Matching a target Drude plasma energy within crystals of space group P4/mmm

Task: among 9 crystals of space group P4/mmm, find one with a Drude plasma energy of 7.82 eV, within 0.10 eV. I compute one candidate at a time, using PBEsol in Quantum ESPRESSO.

Each candidate's Fermi velocity, taken from earlier calculations, is shown below.

```
candidate	mean Fermi velocity (×10⁵ m/s)
Zr2TiAl	3.4
TaNbC2	8.7
PdPt3	3.3
NbRhIr2	6.1
NbCo2Cu	1.7
TiTa2Al	2.9
TaW2Mo	7.9
NbAlMo2	3.6
HfNbCN	8.0
```

For crystals of space group P4/mmm, I know from earlier results that the Drude plasma energy is mostly higher when the Fermi velocity is higher. I pick candidates accordingly.

I start with NbRhIr2. Its Drude plasma energy comes out at 5.68 eV. Too low a result was obtained, and the next candidate, HfNbCN, was picked for its higher Fermi velocity of 8.0 ×10⁵ m/s. Its result is 7.46 eV. A straight line through the last two results puts the target at a Fermi velocity of about 8.4 ×10⁵ m/s. Of those left, TaNbC2 comes nearest, at 8.7 ×10⁵ m/s. It gives 7.79 eV. So this is the one, and I stop here.